Search over strain along [100] under uniaxial stress for a given band gap of GaAlSb2 (Cm)

The runs below seek the strain along [100] under uniaxial stress at which GaAlSb2 (Cm) has a band gap of 0.62 eV, within 0.01 eV. All of them were carried out with PBE in SIESTA 5.4.2. The calculations start from crystal structures that had previously been relaxed with PBEsol. The settings available for runs are 0, +1.2, +2.4 and +3.6 %, and each run uses exactly one of them.

Starting at 0 %, the value obtained is 0.79 eV. The search began at one end of the settings, where the result turned out too high. Only one direction was left open after that, and the following run, at +1.2 %, gave 0.72 eV. From a straight line through the previous two points, the target should lie at about +2.9 %. The run at +2.4 %, the closest setting available, returns 0.62 eV. This meets the target of 0.62 eV within the tolerance, and the search stopped after three runs in total.